I looked for the biaxial strain in the (001) plane at which the volume per atom of BAs (zinc blende) hits 12.768 Å³ (tolerance 0.050 Å³), using GFN1-xTB in tblite. Runs are only available at -3, -1.5, 0, +1.5 and +3 %.

I started at 0 % and got 13.058 Å³. Since stretching a crystal usually gives it more volume and the value so far is too high, -3 % is the next setting to try. It gives 12.521 Å³. A linear estimate from the last two runs points to about -1.6 %, so I ran the nearest setting, -1.5 %: 12.789 Å³. That is within the tolerance, so the search stops here.